Among 11 crystals of space group P3m1, I want the one whose density comes to 4.381 g/cm³ within 0.100 g/cm³. The density is calculated with PBE in the unnamed code, candidate by candidate. Known mean atomic mass of each candidate:

```
candidate  mean atomic mass (u)
InSbSeS2                   75.9
Sn2TeO3                    68.8
Si5C3                      22.1
ScAl3N4                    22.7
Cd2HgSe3                  110.4
In3O                       90.1
AlGa2N3                    34.7
Cd4Se3S                    89.8
MgCd5Te6                  112.7
AuBCl                      81.1
Cd5HgSe6                  103.0
```

Earlier results for crystals of space group P3m1 show that those with a higher mean atomic mass mostly have a higher density. I use this to choose the next candidate.

I begin with In3O and get 6.587 g/cm³.

The result is too high. Next is ScAl3N4, with a mean atomic mass of 22.7 u, which is lower. It gives 3.390 g/cm³.

Drawing a straight line through the last two points, I expect the target near a mean atomic mass of 43.6 u. I take AlGa2N3 (34.7 u) and get 5.065 g/cm³.

No match found. I made three runs in total. The data so far and the search rule suggest the crystal should have a mean atomic mass from 22.7 u to 34.7 u, but every candidate left untried falls outside that range. The closest was AlGa2N3 (5.065 g/cm³).